Among 9 crystals of space group Fm-3m, the aim was to find one whose elastic constant C44 is 93 GPa, give or take 4 GPa. Each candidate was calculated in turn with HSE06, using VASP.

For each candidate, the mean nearest-neighbour distance is known from earlier work, and I've listed it below.

| candidate | mean nearest-neighbour distance (Å) |
|---|---|
| Ba2TiPbO6 | 2.1736 |
| Cs2PtCl6 | 2.6333 |
| Ca2NbAlO6 | 2.0502 |
| K2PtCl6 | 2.5818 |
| Rb2PtCl6 | 2.6016 |
| Sr2YFeO6 | 2.0756 |
| Sr2LuFeO6 | 2.0702 |
| NbAlPb2O6 | 2.1034 |
| Sr2NbAlO6 | 2.0874 |

Within crystals of space group Fm-3m, earlier results point to a lower elastic constant C44 for those with a larger mean nearest-neighbour distance in most cases, so I used that as a guide.

The first candidate was Ca2NbAlO6, with an elastic constant C44 of 114 GPa. With the result too high, I turned to Ba2TiPbO6, which has a larger mean nearest-neighbour distance (2.1736 Å), and obtained 93 GPa. So this is the crystal in question, and the search ended after two runs.